### Using strain along [001] under uniaxial stress to adjust the uniaxial stress of LaScTa2O8 (Cm)

For LaScTa2O8 (Cm), the uniaxial stress depends on the strain along [001] under uniaxial stress. We look for the setting that gives −1.902 GPa, within 0.200 GPa, using SevenNet-0 in SevenNet. Runs can only be made at -1.5, -0.75, +0.75 and +1.5 %.

At +1.5 %, the starting point, the value comes out as 1.828 GPa. Here the result is too high. Since more stretching needs more tensile stress, we can tell where to look rather than guess. The next run uses −0.75 %, and it yields −0.974 GPa. A linear estimate from the last two runs puts the target at about −1.50 %. The closest setting we can use is −1.5 %, and it gives −1.978 GPa. We are now within the tolerance, and the search is complete.